This search looked for the biaxial strain in the (001) plane at which Ba2ZrTiO6 (Fm-3m) had a volume per atom of 13.71 Å³, within 0.03 Å³. All runs used rigid-ion Morse in LAMMPS 22 Jul 2025. Runs could be carried out only at -2, -1, 0, +1 and +2 %.

We started at −2 %, which gave 13.43 Å³. The next setting followed from physics: stretching a crystal usually gives it more volume. As the value was too low, we ran 0 %, which gave 13.71 Å³. With this result inside the tolerance, the search was complete after two runs.